# Crystals that contain aluminium: finding a match for a target band gap

Here we have 14 crystals that contain aluminium, and we want the one whose band gap is 0.59 eV, within 0.10 eV. We'll compute band gap candidate by candidate with revTPSS in VASP 6.6.1.

Earlier calculations give us the mean nearest-neighbour distance for each candidate, listed here:

\begin{tabular}{lr}
\hline
candidate & mean nearest-neighbour distance (Å) \\
\hline
Nb2AlC (P6\_3/mmc) & 2.35 \\
GaAlSb2 (R3m) & 2.66 \\
YAl2Ge2 (P-3m1) & 2.62 \\
TaAlO4 (P-4m2) & 1.92 \\
Al2O3 (R3m) & 1.87 \\
AlIn4SbAs5P (Cm) & 2.56 \\
AlInP2 (P-4m2) & 2.43 \\
TiAl3 (Cu3Au type) & 2.79 \\
AlAs (zinc blende) & 2.46 \\
LuYAl2O6 (Fm-3m) & 1.99 \\
Al2In2SbAsP2 (Pm) & 2.49 \\
NbAl2 (fluorite) & 2.68 \\
LaAlSi (I4\_1md) & 2.71 \\
AlGaCu2O4 (P-3m1) & 1.90 \\
\hline
\end{tabular}

Here's a helpful pattern: among crystals that contain aluminium, the mean nearest-neighbour distance and the band gap tend to move in opposite directions. A larger mean nearest-neighbour distance mostly means a smaller band gap. The first candidate is AlInP2, which gives 1.58 eV. Since the result is above the target, we pick GaAlSb2 with its larger mean nearest-neighbour distance of 2.66 Å. That gives 0.59 eV. That matches the target of 0.59 eV within the tolerance, so this crystal is the one we wanted.